Which of 17 crystals that contain potassium has a volume per atom of 31.470 Å³, within 0.800 Å³? The volume per atom is calculated with PBE in VASP for one candidate at a time. The table lists the mean atomic mass of each candidate, known beforehand.

```
candidate    structure  mean atomic mass (u)
K2NaGaAs2         Ibam                 53.46
KFe2Se3           Cmcm                 64.62
KAuO5             Ibam                 45.15
RbKPd3Te4         Fdd2                106.03
K2AlAgCl6        Fm-3m                 42.57
K6NaCrAs4       Pmn2_1                 50.77
CsKTaCl6         F-43m                 62.85
K5BrCl4           R-3m                 41.72
K2LiAlF6         Fm-3m                 22.61
CsKLaAgCl6       F-43m                 63.15
K2TaNbO6          Pmm2                 44.80
KLiTaNbO6           C2                 41.59
KO               P-62m                 27.55
KScTi2O6          Pmm2                 27.58
K2La2Ti3O10     I4/mmm                 38.80
K5LiSe3          P-62m                 48.82
KNaH2Se2            Pm                 37.01
```

Guide for the choice: in earlier results on crystals that contain potassium, those with a higher mean atomic mass mostly had a larger volume per atom. The search begins with K2NaGaAs2, which gives 28.359 Å³. Below target. CsKTaCl6, whose mean atomic mass is higher at 62.85 u, gives 31.017 Å³. With a target of 31.470 Å³, this crystal meets the criterion, and no further crystals are needed.